Screening crystals that contain lanthanum for a specified band gap

Aim: to find which of 11 crystals that contain lanthanum has a band gap of 3.4 eV, within 0.2 eV. The band gap is calculated with PBEsol in the unnamed plane-wave code, one candidate at a time. For each candidate the mean atomic mass is known in advance. The table gives these values.

| candidate | structure | mean atomic mass (u) |
|---|---|---|
| LaMnO3 | R-3c | 48.37 |
| LaSe | rock salt | 108.94 |
| Ba2LaNbO6 | C2/m | 60.25 |
| LaOF | P4/nmm | 57.97 |
| LaTiO2N | Imma | 46.56 |
| LaN | CsCl type | 76.46 |
| La2SeO2 | P-3m1 | 77.76 |
| LaN | zinc blende | 76.46 |
| LaAgSb2 | P4/nmm | 122.58 |
| La3Se4 | I-43d | 104.66 |
| LaPO4 | P6_222 | 38.98 |

The choice is guided by earlier results for crystals that contain lanthanum: in most of them, a higher mean atomic mass is accompanied by a smaller band gap.

First to be calculated is LaMnO3, with 0.0 eV. Too low. Moving to a lower mean atomic mass, the search takes LaPO4, whose mean atomic mass is 38.98 u, and obtains 5.0 eV. On a linear estimate the target corresponds to a mean atomic mass of about 41.98 u. Among those left, LaTiO2N lies closest with 46.56 u. Its result is 0.9 eV. After three runs, the search was stopped. The selection rule, applied to the data collected, places the required mean atomic mass between 38.98 u and 46.56 u. No untried candidate lies within these bounds. Nearest result: LaPO4, with 5.0 eV.